Screening crystals that contain barium by formation energy

The task is to find, among 16 crystals that contain barium, one with a formation energy of -1.42 eV/atom, to within 0.10 eV/atom. Each candidate needs its own PBE calculation in Quantum ESPRESSO.

Previous calculations supply the volume per atom of all candidates, listed below.

| candidate | structure | volume per atom (Å³) |
|---|---|---|
| Ba2SrSn3O9 | P-3m1 | 14.3 |
| Ba2HfTiO6 | P4/mmm | 14.0 |
| Ba3SiS | Pm-3m | 42.2 |
| BaPbSO5 | Cm | 17.8 |
| BaSrHf2O6 | P4_2/mcm | 14.4 |
| Ba2Mn2BiSb3 | I4mm | 31.1 |
| BaCu2Se2 | I4/mmm | 21.9 |
| BaCaYAsO6 | F-43m | 13.6 |
| BaCa2PbO | P4/mmm | 27.2 |
| BaSrF4 | Fd-3m | 18.6 |
| BaHg | CsCl type | 37.2 |
| BaSrHfTiO6 | Pmmm | 13.6 |
| Ba2SnPbO6 | P4/mmm | 15.6 |
| BaCd2Sb2 | P-3m1 | 33.4 |
| Ba3ZnP2S | P4/mmm | 33.8 |
| BaZrO3 | cubic perovskite | 15.1 |

For crystals that contain barium, previous calculations show that volume per atom and formation energy mostly rise together. A larger volume per atom thus points to a higher formation energy, and we choose accordingly.

You start with BaCd2Sb2, which gives -0.56 eV/atom. Too high, so you choose BaCa2PbO, whose volume per atom is smaller at 27.2 Å³. The calculation gives -1.41 eV/atom. The value is close enough to -1.42 eV/atom, so this crystal is the answer.